## Finding the pressure that gives YCd3 (Fm-3m) a desired mean nearest-neighbour distance

We ask at which pressure the mean nearest-neighbour distance of YCd3 (Fm-3m) reaches 3.046 Å, within 0.003 Å, and answer this with r2SCAN calculations in VASP. Runs are available at 0, 1, 2, 3 and 4 GPa and at no other settings.

Beginning at 0 GPa, we find 3.088 Å. The value so far is too high. Since pressure usually brings the atoms closer together, the next run moved to 1 GPa, which gave 3.073 Å.

From a straight line through the last pair of results, the target should be reached near 2.8 GPa. The nearest setting available to us is 3 GPa, and it yields 3.046 Å. This meets the target of 3.046 Å within the tolerance, which concludes the search.